Tuning the volume per atom of Hg3AsSe4I (P6_3mc) by pressure

Looking for the pressure that gives Hg3AsSe4I (P6_3mc) a volume per atom of 25.3 Å³ (within 0.2 Å³). Using PET-MAD-S 1.6+D3(BJ) in UPET. The available settings are 0, 1.5, 3 and 4.5 GPa. Nothing in between can be run.

Run 1, at 3 GPa, gives 26.2 Å³. The result is too high. From physics, pressure lowers the volume per atom. So the search goes to 4.5 GPa. It gives 25.4 Å³. This is within the tolerance of the target. The search ends.